A wanted transverse strain for MgZn4Te4Se (Imm2) by adjusting the strain along [001] under uniaxial stress

Calculations with PET-MAD-S 1.6+D3(BJ) in UPET 0.3.1 are used to find the strain along [001] under uniaxial stress at which the transverse strain of MgZn4Te4Se (Imm2) equals 0.843 % within 0.090 %. Runs are restricted to -2.4, -1.2, +1.2 and +2.4 %, and the search is confined to these settings.

The search begins at +2.4 %, with a result of −0.871 %. It is known that a crystal that is stretched in one direction usually shrinks across it. Because the current value is too low, the next run used +1.2 % and obtained −0.446 %.

By a straight line through the last two runs, the target lies at about −2.4 %. Taking the nearest setting, −2.4 %, the result is 0.890 %. This is within the tolerance. The search is complete after three runs.